Pressure needed for a given volume per atom in Si4GeSnO12 (C2)

Question: at which pressure does the volume per atom of Si4GeSnO12 (C2) reach 13.6 Å³, within 0.1 Å³? Calculations with PBEsol in VASP 6.6.1 answer it. Runs are possible only at the following settings: 0, 2, 4 and 8 GPa.

The search starts at 8 GPa, which gives 11.4 Å³. So far the value is too low, and pressure lowers the volume per atom. Hence the next run uses 4 GPa. Result: 12.3 Å³. The last two runs give a linear estimate of about -1.8 GPa. At 0 GPa, the nearest available setting, the result is 13.6 Å³. This lies within the tolerance of the target, so no further run is needed. Total: three runs.